We sought the pressure at which ZnS (wurtzite) had a minimum direct gap of 2.12 eV, within 0.02 eV, and answered the question with LDA in CP2K. No settings other than 0, 2.5, 5 and 10 GPa could be used for the runs.

At 5 GPa, the first calculation yielded 2.36 eV. As the result lay above the target and the direction was not yet known, a second run was made at 10 GPa. This gave 2.55 eV.

A linear estimate from the last two runs placed the target near -1.3 GPa. The run was made at the nearest available setting, 0 GPa, and gave 2.12 eV. The result was therefore close enough to the target of 2.12 eV, and no further runs were made.